# Finding the biaxial strain in the (0001) plane at which AlGaAsN (R3m) reaches a target density

Which biaxial strain in the (0001) plane gives AlGaAsN (R3m) a density of 4.705 g/cm³? We accept results within 0.008 g/cm³. The calculations use VASP with r2SCAN. Only a fixed set of settings can be used. These are -0.75, 0, +0.75 and +1.5 %.

The first run, at 0 %, gives 4.647 g/cm³. From physics we know that stretching a crystal usually lowers its density. The current value is too low, so we move to -0.75 %. The result is 4.702 g/cm³. That is within the tolerance, so the search stops here.